Goal: find the pressure at which the volume per atom of VW3Se2S6 (P3m1) reaches 18.065 Å³, within 0.060 Å³. We run r2SCAN+D3(BJ) calculations in VASP. The only settings we can calculate are 0, 1, 2 and 4 GPa.

Starting point 0 GPa. Result: 18.459 Å³. The value so far is too high. Since pressure lowers the volume per atom, the next run moves to 1 GPa, which gives 18.081 Å³. That lies close enough to 18.065 Å³, and the search ends after two runs.